**Candidate search by effective electron mass across crystals of space group Pc**

Question: which of 10 crystals of space group Pc has an effective electron mass of 0.323 mₑ, within 0.020 mₑ? The effective electron mass is calculated for one candidate at a time with PBEsol in GPAW 26.7.0.

Known values of the band gap, from earlier calculations, are as follows.

| candidate | band gap (eV) |
|---|---|
| Zn2Cd4Se3S3 | 0.8 |
| AlGaCu2Te4 | 0.5 |
| Ga4As3P | 0.8 |
| Na2AlGaTe4 | 1.7 |
| Pt2GeCO2 | 0.6 |
| ZrSnO4 | 3.1 |
| Li2MgSnSe3S | 1.9 |
| Li2MgSnS4 | 2.5 |
| BaHg2Si2Se7 | 1.0 |
| GeSeS | 1.7 |

Guided by earlier results for crystals of space group Pc, where a larger band gap mostly came with a larger effective electron mass, the search picks candidates accordingly. A first calculation for Na2AlGaTe4 returns 0.222 mₑ. The value is below target. A larger band gap should help, so Li2MgSnSe3S (band gap 1.9 eV) was run next and gives 0.313 mₑ. This is the crystal the search was looking for, so it ends here.